To find the biaxial strain in the (001) plane at which the mean nearest-neighbour distance of Sc3P2 (P4/m) is 2.592 Å, within 0.001 Å, I ran a series of calculations with SevenNet-l3i5 in SevenNet. Bear in mind that the calculations can be set up at -1.5, -1, -0.5 and 0 % and at no other settings.

To begin with I tried −1 %, which gave 2.583 Å. Since the value was too low and stretching a crystal usually moves its atoms apart, the sensible next step was −0.5 %. It gave 2.592 Å. Since this lies within the tolerance, the search was complete after two runs.